**The ionisation energy of films that contain aluminium and the search for a wanted value**

Among 12 films that contain aluminium, we look for one whose ionisation energy comes to 4.716 eV within 0.070 eV, calculating the ionisation energy with AM05 in SIESTA for one candidate after another. All structures had first been relaxed with PBEsol, and the present calculations were carried out on these relaxed structures.

For each of the candidates, the band gap has been determined in previous calculations. The values are as follows.

<table>
<tr><th>candidate</th><th>crystal structure</th><th>film</th><th>band gap (eV)</th></tr>
<tr><td>AlAs(11-20)</td><td>wurtzite</td><td>10.0 Å</td><td>1.568</td></tr>
<tr><td>AlGaB2N4(11-20)</td><td>P3m1</td><td>5.7 Å</td><td>2.174</td></tr>
<tr><td>Al2GaIn2As5(11-20)</td><td>R3m</td><td>6.2 Å</td><td>0.358</td></tr>
<tr><td>Ga3AlN4(11-20)</td><td>P3m1</td><td>7.9 Å</td><td>2.036</td></tr>
<tr><td>AlInP2(11-20)</td><td>R3m</td><td>4.0 Å</td><td>2.044</td></tr>
<tr><td>Al2O3(11-20)</td><td>R3m</td><td>4.5 Å</td><td>2.867</td></tr>
<tr><td>AlSb(10-10)</td><td>wurtzite</td><td>7.5 Å</td><td>1.120</td></tr>
<tr><td>Al2GaP2N(100)</td><td>Imm2</td><td>5.4 Å</td><td>0.172</td></tr>
<tr><td>AlGaInSb3(100)</td><td>Imm2</td><td>8.9 Å</td><td>0.736</td></tr>
<tr><td>Al3GaO6(0001)</td><td>–</td><td>9 Å, Ga at the surface</td><td>4.088</td></tr>
<tr><td>AlGa2In2As5(11-20)</td><td>R3m</td><td>6.2 Å</td><td>0.369</td></tr>
<tr><td>LiAlH4(110)</td><td>P-43m</td><td>8.5 Å</td><td>3.592</td></tr>
</table>

Previous calculations on films that contain aluminium indicate that the ionisation energy is mostly higher where the band gap is larger. This relation, limited to films that contain aluminium, is used to choose the next candidate.

1. For the first candidate, Al3GaO6(0001), the ionisation energy is found to be 6.348 eV.
2. This is too high, so a crystal with a smaller band gap comes next: AlSb(10-10), whose band gap is 1.120 eV. It gives 4.739 eV.

With this value inside the tolerance, the crystal in question has been found.